### Setting the mean nearest-neighbour distance of C (diamond) by pressure

Calculations with PET-OMAD-S in UPET were run to find the pressure that brings the mean nearest-neighbour distance of C (diamond) to 1.526 Å, within 0.001 Å. Calculations can only be run at 0, 4, 8 and 12 GPa.

With the first setting, 0 GPa, the value is 1.539 Å. It is known that pressure usually brings the atoms closer together. As the current value is too high, the next setting is 4 GPa, and it gives 1.534 Å. According to a straight line through the last two runs, about 10.4 GPa should meet the target. The run at 12 GPa, the closest setting, gives 1.525 Å. This lies within the tolerance, and the search ends here.